Among 9 crystals that contain arsenic, one with a longitudinal speed of sound of 4.851 km/s, within 0.100 km/s, is sought. Candidates are calculated one at a time with PET-OMAD-S in UPET 0.3.1. The table lists the mean nearest-neighbour distance of each candidate, as obtained in earlier calculations.

| candidate | structure | mean nearest-neighbour distance (Å) |
|---|---|---|
| RbLaAl2As2 | Pm | 2.7645 |
| NbAs | WC type | 2.6118 |
| Al3Ga2In2As7 | I-4m2 | 2.4872 |
| In6Sb3AsP2 | P31m | 2.6355 |
| ZnSnAsP | Cc | 2.4211 |
| Ga3AlAs4 | P-43m | 2.4551 |
| V4AsPC2 | P-3m1 | 2.1500 |
| Ag6AsPTe8 | Pm | 2.6240 |
| Zr4AsN3 | Pm-3m | 2.4124 |

For crystals that contain arsenic, earlier results link a larger mean nearest-neighbour distance mostly to a lower longitudinal speed of sound. The search uses this to choose candidates. The search starts with In6Sb3AsP2, whose longitudinal speed of sound comes out as 3.757 km/s. Too low, hence a smaller mean nearest-neighbour distance. Ga3AlAs4, at 2.4551 Å, gives 4.827 km/s. The value falls inside the tolerance, so the search stops with this crystal.